## Screening crystals of space group C2 for a target transverse speed of sound

This search covers 12 crystals of space group C2. The target transverse speed of sound is 1.85 km/s, within 0.10 km/s. Candidates are calculated one after the other with PBEsol in the unnamed code. For every candidate, the mean atomic mass is known in advance. It is listed below.

| candidate | mean atomic mass (u) |
|---|---|
| TiTaSi3Ge | 64.3 |
| Ti2SiGeO8 | 27.0 |
| NaLi3Nb4O12 | 30.4 |
| TiNbSi3Ge | 49.6 |
| LaYNb2O8 | 45.1 |
| Al2Ga4As3P3 | 54.2 |
| YAlSi2O7 | 25.8 |
| GeSn3S8 | 57.1 |
| Zn2Cd4Te3S3 | 88.3 |
| Al2GaAg3Se6 | 76.8 |
| SiC3O8 | 16.0 |
| Ge3SnSe8 | 80.7 |

The choice uses a trend seen before in crystals of space group C2. Crystals of this kind with a higher mean atomic mass mostly have a lower transverse speed of sound. The first candidate, SiC3O8, gives 5.42 km/s. The last result is too high, so the search moves to a higher mean atomic mass. Ge3SnSe8 (80.7 u) gives 1.43 km/s. A straight line through the last two results puts the target at a mean atomic mass of about 73.9 u. Closest among those left is Al2GaAg3Se6 (76.8 u), which gives 1.84 km/s. The run for Al2GaAg3Se6 gives 1.84 km/s. The target is met. Total: three runs.